## Searching films with (001) faces for a given ionisation energy

Task: search 12 films with (001) faces for an ionisation energy of 7.077 eV within 0.100 eV, running PBE0@PBE in GPAW 26.7.0 for one candidate at a time. The geometries come from an earlier relaxation with another method, PBE. Start from band gap, known for each candidate from earlier calculations.

```
candidate,crystal structure,film,band gap (eV)
ZrGeO4(001),I4_1/a,8.0 Å,6.3
Ge3SeO5(001),–,"11 Å, Se at the surface",3.1
GeO2(001),Pbcn,7.3 Å,4.5
NaLuO2(001),I4_1/amd,10.1 Å,5.2
KF(001),rock salt,10.8 Å,7.8
HfGeO4(001),I4_1/a,7.9 Å,6.1
KIO4(001),I4_1/a,9.7 Å,5.4
KNaTe(001),Pnma,18.8 Å,3.2
SrI2(001),Pnma,8.5 Å,4.0
TaNO(001),P2_1/c,10.3 Å,3.8
SnS2(001),Fd-3m,10.6 Å,2.5
BiS2(001),C2/m,22.0 Å,2.5
```

For films with (001) faces, earlier results show that those with a larger band gap mostly have a higher ionisation energy, so the choice follows band gap. The first candidate is TaNO(001), with an ionisation energy of 8.040 eV. To bring the value down, we choose a smaller band gap. SnS2(001) has 2.5 eV and gives 7.024 eV. This is the crystal sought, found after two runs.